The net spin moment per atom of sheets that contain iron: a search for a given value

To find a crystal among 8 sheets that contain iron with a net spin moment per atom of 1.42 μB, within 0.02 μB, the candidates were calculated one by one with PBE, using CP2K.

Earlier calculations had provided the mean nearest-neighbour distance for every candidate. These values are given in the following table.

| candidate | mean nearest-neighbour distance (Å) |
|---|---|
| InFeCl2O2 | 2.2226 |
| ScFeCl2O2 | 2.1886 |
| Fe2PCl | 2.3501 |
| AlFeCl2O2 | 2.0787 |
| Fe2SbCl | 2.5241 |
| Fe2AsCl | 2.4558 |
| Fe2BiCl | 2.5601 |
| ScFeCl6 | 2.4183 |

The choice was guided by earlier results for sheets that contain iron, in which a larger mean nearest-neighbour distance mostly went with a larger net spin moment per atom. The search began with ScFeCl6, which gave 0.62 μB. The value fell short of the target, and Fe2BiCl, whose mean nearest-neighbour distance of 2.5601 Å was larger, was calculated next. It gave 1.42 μB. With this result the crystal being looked for had been found, after two runs.